We look for the pressure that gives Mg2Zn3O5 (I-4m2) a lattice parameter c of 22.810 Å, to within 0.030 Å. Each run is a rigid-ion Morse calculation in LAMMPS. We may pick from 0, 3, 6 and 12 GPa. No other setting can be run.

At 12 GPa, the first run gives 22.250 Å.

Here the result is too low. It is known that pressure usually shortens the lattice parameters. Following this, we try 6 GPa. It yields 22.495 Å.

A straight line through the last two runs reaches the target near -1.7 GPa. The closest available setting is 0 GPa. It gives 22.792 Å.

It meets the tolerance. In total the search took three runs.

Here are the runs, in the order in which they were carried out.

| pressure (GPa) | c (Å) |
|---|---|
| 12 | 22.250 |
| 6 | 22.495 |
| 0 | 22.792 |